For AlRu (CsCl type), the biaxial strain in the (111) plane is sought that brings the Fermi velocity to 5.711 ×10⁵ m/s, within 0.008 ×10⁵ m/s, using PBEsol calculations in Quantum ESPRESSO. No setting other than -2.25, -1.5, -0.75 and 0 % can be run.

At 0 %, the first run yields 5.660 ×10⁵ m/s. The opening run, at an extreme setting, gave too low a value. That leaves settings on a single side. Next is -1.5 %, with a result of 5.771 ×10⁵ m/s. A straight line through the two latest results meets the target near -0.69 %, so the next run uses -0.75 % and gives 5.715 ×10⁵ m/s. The result lies close enough to 5.711 ×10⁵ m/s, within the tolerance, and the search is complete.

Each run mentioned above appears in the table below, earliest first.

```
strain (%)  mean Fermi velocity (×10⁵ m/s)
0                                    5.660
-1.5                                 5.771
-0.75                                5.715
```